The mean nearest-neighbour distance of crystals of space group P6_3mc that contain carbon and a search for a chosen value

I tried to identify which of 9 crystals of space group P6_3mc that contain carbon has a mean nearest-neighbour distance matching 2.353 Å within 0.030 Å. For this I ran r2SCAN calculations in VASP 6.6.1, one candidate at a time.

The candidates and their known mean atomic mass are given in the following table.

```
candidate   mean atomic mass (u)
RuMoCN                      55.8
AgCSN                       41.5
Zr2Mo2SiC3                  54.8
AuCSN                       63.8
TaC                         96.5
CuCSN                       30.4
AlTlCO                      64.8
WSiC2                       59.0
HfTaAlC                     99.6
```

For crystals of space group P6_3mc that contain carbon, earlier results suggest that the mean nearest-neighbour distance is mostly larger when the mean atomic mass is higher. I used this rule to pick candidates. I started with AuCSN, which gave 1.513 Å. Because the result was too low, I looked for a higher mean atomic mass and chose HfTaAlC at 99.6 u. I got 2.372 Å. That meets the target of 2.353 Å within the tolerance, so this is the crystal I wanted, found after two runs.